Which of these 11 crystals that contain silicon has an effective hole mass of 1.860 mₑ, within 0.070 mₑ? Each candidate is calculated in turn, with PBEsol in VASP.

We start from known values. Earlier calculations give the following minimum direct gap for the candidates:

```
candidate            minimum direct gap (eV)
Zn2SiSnAs4 (I-4)                       0.484
SiPbS4 (I-4)                           0.994
HfSiSn2O8 (Cmm2)                       1.979
Hf2SiGeO8 (Pmmm)                       1.635
ZrSi3GeSnN8 (R3m)                      0.998
ZrSi3C4 (Amm2)                         1.530
ZrSiO4 (P-4m2)                         2.217
SiGe2 (Imm2)                           0.973
MgCu2SiSe4 (Pmn2_1)                    0.873
Si5PbN8 (R-3m)                         1.036
Si2GeSnO8 (Immm)                       2.450
```

The choice rests on earlier results for crystals that contain silicon. In these, the minimum direct gap and the effective hole mass mostly rise together.

1. For HfSiSn2O8, the first candidate, the calculation gives 1.647 mₑ.
2. The last result is too low. So a crystal with a larger minimum direct gap is next: ZrSiO4, with 2.217 eV. It gives 1.888 mₑ.

This is the crystal that was sought.